Task: find the pressure at which the lattice parameter b of Zn2CdHgS4 (Cm) reaches 3.94 Å, within 0.01 Å. Calculations with r2SCAN in VASP 6.6.1 answer this. Calculations can be set up at 0, 1.5, 3 and 6 GPa and at no other settings.

Starting at 0 GPa gives 3.97 Å. The value is too high. Since pressure usually shortens the lattice parameters, the next run uses 1.5 GPa, which gives 3.94 Å. This is close enough to 3.94 Å. The search is complete.